Finding the biaxial strain in the (0001) plane that gives BN (wurtzite) the wanted density

I want to know at which biaxial strain in the (0001) plane the density of BN (wurtzite) comes to 3.503 g/cm³, within 0.008 g/cm³. To find out, I run PET-OMat-S calculations in UPET. The settings at which I am able to carry out runs are -2.25, -1.5, -0.75 and 0 %.

The first run, at −2.25 %, gives 3.609 g/cm³. My result is too high at this point. Since stretching a crystal usually lowers its density, the next setting should be −1.5 %. It gives 3.558 g/cm³. From the last two runs, a straight line suggests about −0.69 %. I take −0.75 %, the nearest available setting, which gives 3.507 g/cm³. With this I have reached 3.503 g/cm³ within the tolerance, after three runs in all.